### The hunt through zirconium-doped crystals that contain germanium for a given substitution energy

The goal is a crystal with a substitution energy of -0.38 eV, within 0.05 eV, from a pool of 10 zirconium-doped crystals that contain germanium. Calculations with MACE-MPA-0, run in MACE, check the candidates one by one. The following table lists the change in volume per atom of the candidates, known from earlier calculations.

```
candidate   crystal structure                      defect  change in volume (%)
LaPd2Ge2               I4/mmm  Zr-doped, cell of 25 atoms                -2.974
Ta3SiGe5                   C2  Zr-doped, cell of 27 atoms                 1.163
Hf2SiGeO8                 I-4  Zr-doped, cell of 24 atoms                 0.803
CaBe2Ge2               P4/nmm  Zr-doped, cell of 40 atoms                -1.478
Sc2Au2GeSn              P-4m2  Zr-doped, cell of 24 atoms                 0.208
WMoSi2Ge2                Amm2  Zr-doped, cell of 36 atoms                 1.392
Sc5Ge3               P6_3/mcm  Zr-doped, cell of 32 atoms                -0.256
HfTiSi2Ge2               F222  Zr-doped, cell of 36 atoms                 0.995
Nb3Ge                   Pm-3n  Zr-doped, cell of 32 atoms                 0.950
HfTi3Si3Ge                 Pm  Zr-doped, cell of 32 atoms                 1.112
```

Earlier results for zirconium-doped crystals that contain germanium show that those with a larger change in volume per atom mostly have a lower substitution energy. This guides the choice of the next candidate.

First up is Zr-doped Ta3SiGe5, which gives -0.70 eV. The result lies below the target. We move to a crystal with a smaller change in volume per atom, Zr-doped Hf2SiGeO8 (0.803 %), and get 0.53 eV. If the last two results are joined by a straight line, the target falls at a change in volume per atom of roughly 1.069 %. Of the remaining crystals, Zr-doped HfTi3Si3Ge (1.112 %) is nearest, and it yields -0.38 eV. This crystal meets the target, and the search stops here.